## Finding the biaxial strain in the (001) plane that gives Ga2AsP (Pmn2_1) a prescribed density

The question to be answered is at which biaxial strain in the (001) plane the density of Ga2AsP (Pmn2_1) reaches 4.64 g/cm³, within 0.01 g/cm³. It is answered by calculations with r2SCAN in the unnamed code. Only a limited set of settings is available for the calculations, namely -2, -1, 0, +1 and +2 %.

The search is begun at 0 %, where 4.75 g/cm³ is found.

The next setting is fixed by the observation that stretching a crystal usually lowers its density. As the present value is too high, the run is made at +2 %. It gives 4.64 g/cm³.

The result agrees with the target within the tolerance, so the search is stopped after two runs.